Among 11 crystals that contain zinc, which one has a lattice thermal conductivity at 300 K of 11.6 W/(m K), within 0.6 W/(m K)? Calculations with PET-OMat-S in UPET check one candidate at a time.

The Debye temperature of every candidate is known from earlier calculations. Here they are.

\begin{tabular}{lr}
\hline
candidate & elastic Debye temperature (K) \\
\hline
Mg2ZnCdSe4 (P3m1) & 226.85 \\
ZnTe (wurtzite) & 210.86 \\
Zn2GeSnAs4 (I-4) & 284.15 \\
ZnO (wurtzite) & 408.60 \\
Zn2Cd2Te3Se (P3m1) & 180.29 \\
ZnCd3Te2Se2 (P3m1) & 181.74 \\
Zn2HgTe3 (I-4m2) & 180.59 \\
ZnSe (zinc blende) & 270.45 \\
ZnCu2GeSe4 (I-4) & 268.72 \\
ZnHgS2 (P6\_3mc) & 229.57 \\
ZnSe (wurtzite) & 265.92 \\
\hline
\end{tabular}

Earlier results for crystals that contain zinc help here. In these, the lattice thermal conductivity at 300 K is mostly higher when the Debye temperature is higher. First candidate: Zn2HgTe3. Result: 1.9 W/(m K). Below the target. The next candidate, ZnHgS2, has a higher Debye temperature of 229.57 K. It gives 2.1 W/(m K). That is too low. So a crystal with a higher Debye temperature is next: Zn2GeSnAs4, with 284.15 K. It gives 11.3 W/(m K). This crystal fits. The search stops here.